Tuning the volume per atom of Sr2Zr2P3Cl3 (Amm2) by pressure

Goal: a volume per atom of 24.15 Å³ for Sr2Zr2P3Cl3 (Amm2), within 0.06 Å³, by choice of pressure. The runs are done with PBE in SIESTA. Only the settings 0, 0.5, 1 and 2 GPa are available for runs.

The first run, at 0 GPa, gives 24.90 Å³. So far the result is too high. We know that pressure lowers the volume per atom. This points to 0.5 GPa as the next setting, which gives 24.51 Å³. The last two runs define a line that meets the target near 0.96 GPa. Running at 1 GPa, the nearest setting, gives 24.18 Å³. This falls within the tolerance. The search is complete after three runs.